### Screening crystals that contain mercury by formation energy

This search runs through 11 crystals that contain mercury, one calculation at a time, until one has a formation energy of -1.00 eV/atom, within 0.04 eV/atom. All calculations use MACE-MPA-0 in MACE. For each of the candidates, the mean nearest-neighbour distance is known from previous calculations:

| candidate | structure | mean nearest-neighbour distance (Å) |
|---|---|---|
| ZnFe2HgSb4 | P-3m1 | 2.6488 |
| HgPb2B2O6 | R-3m | 1.7290 |
| Al5Hg | P2/m | 2.8229 |
| Au2HgSiSe4 | I-42m | 2.4600 |
| KNi2Hg9 | P6/mmm | 2.8676 |
| Mg2In2HgSi | Pm | 2.8523 |
| Hg2Ru2O7 | Fd-3m | 2.0351 |
| Cd5HgTe6 | P3m1 | 2.8789 |
| Mg8Hg4Te7Se4S | P3m1 | 2.6942 |
| Cd5HgS6 | P-3m1 | 2.7531 |
| Zn2Hg2PbS5 | Imm2 | 2.4659 |

For crystals that contain mercury, earlier results suggest a useful rule: where the mean nearest-neighbour distance is larger, the formation energy is mostly higher too. This helps decide which candidate to try.

We start with Al5Hg. Its formation energy is 0.10 eV/atom. To bring the value down toward the target, we take Hg2Ru2O7, with a smaller mean nearest-neighbour distance of 2.0351 Å. Its result is -0.86 eV/atom. Too high, so we move to a smaller mean nearest-neighbour distance. The choice is HgPb2B2O6, whose mean nearest-neighbour distance is 1.7290 Å, and its result is -1.66 eV/atom. After three runs, the search comes up empty. The results point to a mean nearest-neighbour distance somewhere between 1.7290 Å and 2.0351 Å for the wanted crystal, but no remaining candidate has one there. The nearest was Hg2Ru2O7, at -0.86 eV/atom.